The aim is the pressure at which AlB7P2N6 (Pm) has a lattice parameter a of 4.332 Å, within 0.001 Å. Runs with PBE+D3(BJ) in CP2K are used to find it. The available settings are limited to 0, 0.5, 1 and 1.5 GPa.

At 0 GPa, the first result is 4.336 Å. It is known that pressure usually shortens the lattice parameters. The value so far being too high, 1 GPa was chosen next and gave 4.329 Å.

A straight line through the last two runs reaches the target at about 0.57 GPa. The nearest available setting, 0.5 GPa, gives 4.332 Å. The value is close enough to the target, so no further run is needed. The search took three runs.